Which of 11 crystals that contain sulfur has a minimum direct gap of 2.23 eV, within 0.08 eV? To find out, we calculate the minimum direct gap for one candidate after another with HSE06@PBE in GPAW. These calculations start from structures that had already been relaxed with PBEsol.

The mean atomic mass is already known for every candidate and is listed below.

| candidate | structure | mean atomic mass (u) |
|---|---|---|
| ZnCd4SeS4 | Cm | 72 |
| MgS2 | R-3m | 29 |
| CaSO4 | I4_1/a | 23 |
| In4SeS3 | Pm | 79 |
| Al2GaInS6 | P-3m1 | 43 |
| Mg5Cd3S8 | P3m1 | 45 |
| Zn4Te3S | P-43m | 85 |
| MgAl2S4 | Pnma | 30 |
| ZnBeTeS | Cm | 59 |
| ZrS2 | Pca2_1 | 52 |
| Zn5CdTe5S | P3m1 | 92 |

Among crystals that contain sulfur, a higher mean atomic mass has mostly gone together with a smaller minimum direct gap in earlier results. We use this to choose the next candidate.

The search begins with Mg5Cd3S8, at 2.77 eV. That is too high, so a crystal with a higher mean atomic mass is next: ZrS2, whose mean atomic mass is 52 u. It gives 2.20 eV. With this result the search is complete, as this crystal is the one we set out to find.